**A set formation energy sought among crystals of space group Cm**

Goal: among 14 crystals of space group Cm, a crystal with a formation energy of -0.4026 eV/atom (within 0.0300 eV/atom). Each candidate was run singly with r2SCAN+D3(BJ) in GPAW. Before the runs, the mean atomic mass of all candidates was available, as follows.

```
candidate      mean atomic mass (u)
TiSnSe2S2                      64.8
Mg4I5Br3                       81.0
Bi3SbTe2Se2S2                 122.6
NbW3Se4S4                      90.7
W4Se7S                        110.0
Al6Se5S                        49.1
NbWTe4                        131.2
B2PN                           16.7
GaSb3Te2S4                     81.8
Sb4Te2Se3S                    101.1
PtSn3Se2S6                     75.1
BiSb3Te5Se                    129.1
Bi3SbS6                        94.1
Bi3SbTe3Se3                   136.8
```

The next candidate was chosen using earlier results for crystals of space group Cm, in which a higher mean atomic mass mostly came with a higher formation energy.

Run 1 was on TiSnSe2S2. The formation energy came to -0.9133 eV/atom. To bring the value up toward the target, a higher mean atomic mass was tried: Sb4Te2Se3S, at 101.1 u, which gave -0.2335 eV/atom. Linear estimate from the last two results: target at a mean atomic mass of about 92.1 u. Closest remaining candidate was NbW3Se4S4 (90.7 u). Result: -0.8961 eV/atom. The last two results, joined by a straight line, placed the target near a mean atomic mass of 98.4 u. The nearest candidate left, Bi3SbS6 at 94.1 u, was run next and gave -0.4096 eV/atom. Its result lay within the tolerance, so this was the crystal looked for. The search ended after four runs.